Finding the strain along [010] under uniaxial stress that gives TiTa2VC4 (C2/m) a chosen uniaxial stress

At which strain along [010] under uniaxial stress does the uniaxial stress of TiTa2VC4 (C2/m) come to 5.66 GPa? The tolerance is 1.00 GPa. To answer this, I ran PBEsol calculations in VASP 6.6.1. We were limited to runs at -2.4, -1.2, +1.2 and +2.4 %.

The search begins at +2.4 %. Here the result is 11.68 GPa. So far the result is too high. Since more stretching needs more tensile stress, the next setting should be -1.2 %. The run with -1.2 % gives -6.24 GPa.

A straight line through the last two runs reaches the target at about +1.2 %. The nearest available setting is +1.2 %. It gives 5.98 GPa. This result is within the tolerance of the target. The search ends here.